The biaxial strain in the (001) plane is sought at which the in-plane stress of Mn2Al2GaGe (P4mm) comes to −2.9 GPa, to within 0.4 GPa. Runs use PBE with GPAW. The answer is limited to the computed settings, which are -1.6, -0.8, +0.8 and +1.6 %.

At +1.6 %, the starting point, the result is 3.5 GPa. The last result is too high. As more stretching needs more tensile stress, the next candidate is −0.8 %, whose run gives −2.0 GPa. Continuing in the same direction, the run at −1.6 % gives −4.2 GPa. The target of −2.9 GPa lies between the results for −1.6 % and −0.8 %, which are neighbouring settings, but neither result is within the tolerance. The closest is −0.8 %, with −2.0 GPa. A straight line between the two results reaches the target at about −1.13 %.